### Matching a target effective hole mass among crystals that contain antimony

Among 11 crystals that contain antimony, we look for a crystal whose effective hole mass equals 0.769 mₑ within 0.030 mₑ. Each candidate is calculated in turn with PBEsol in Quantum ESPRESSO.

The table below lists the minimum direct gap of each candidate from earlier calculations.

```
candidate   structure  minimum direct gap (eV)
Al3InSbAs3         Cm                    0.849
B5Sb2AsN2          C2                    0.789
Ga3SbP2         I-4m2                    0.451
GaAlSb2            Cm                    0.351
AlGa3SbAs3       Pmm2                    0.303
Al2GaSbAs2      I-4m2                    0.910
AlGa2Sb2As     C222_1                    0.374
CuAgSb2Se4     Pmn2_1                    0.735
AlGa2Sb3         Imm2                    0.449
Al3GaSb3As         Cm                    0.368
B2SbP           P-4m2                    0.652
```

In earlier results for crystals that contain antimony, the effective hole mass is mostly larger where the minimum direct gap is larger. This guides which candidate we examine next.

1. Starting with GaAlSb2, we find an effective hole mass of 0.110 mₑ.
2. The value falls short of the target, and we choose B5Sb2AsN2, whose minimum direct gap is larger at 0.789 eV. It gives 0.750 mₑ.

This crystal is the one sought, and the search ends.